Exercise: at which strain along [100] under uniaxial stress does the volume per atom of SiO2 (rutile) reach 7.39 Å³, within 0.01 Å³? We answer this with calculations using non-SCC DFTB in DFTB+. Calculations are available only at -3, -2, -1 and 0 %.

Start with -2 %. The calculation returns 7.42 Å³. We have a value that is too high. It is known that stretching a crystal usually gives it more volume. This points to -3 % as the next setting. That run gives 7.39 Å³. This meets the target of 7.39 Å³ within the tolerance. The search took two runs.